The question here is at which strain along [100] under uniaxial stress the volume per atom of OsP2 (Pnnm) reaches 14.839 Å³, to within 0.010 Å³. We answer it with r2SCAN calculations in the unnamed code. Any answer must be taken from the settings that can actually be run, which are -2, -1, 0, +1 and +2 %.

The search begins with a run at 0 %, giving 14.779 Å³. The value so far is too low. Since stretching a crystal usually gives it more volume, the next run moves to +1 %, which gives 14.844 Å³.

That is within the tolerance, and the search is complete. Between the runs, the value would be exactly 14.839 Å³ at about +0.92 %, by interpolation.